This section looks for the thickness of a film with (110) faces at which the minimum direct gap of CdTe (zinc blende) comes to 1.42 eV (to within 0.02 eV). The calculations use PBEsol in VASP. The choice of settings is limited to 7, 9.3, 11.6 and 13.9 Å, and no further values can be calculated.

We begin at 13.9 Å, which gives 1.20 eV. With the first run already at an end of the range and its value too low, there was just one direction left to go. Moving that way to 11.6 Å gave 1.29 eV.

We are closer but not yet there. A run further on, at 9.3 Å, yields 1.43 eV. That is close enough to the target to count, and the search ends here.

Below, the runs just described are listed in the order in which they took place.

```
thickness (Å)  minimum direct gap (eV)
13.9                              1.20
11.6                              1.29
9.3                               1.43
```